For Bi2Te2S (single layer), the biaxial strain in its plane giving a mean nearest-neighbour distance of 3.057 Å within 0.002 Å is located with PBE calculations in GPAW. Computations were restricted to 0, +1, +2 and +4 %.

The first run, at 0 %, gives 3.039 Å. +2 % is chosen next because the value is too low and stretching a crystal usually moves its atoms apart. It gives 3.058 Å. This meets the target within tolerance, which ends the search. Between the runs, interpolation gives about +1.89 % for exactly 3.057 Å.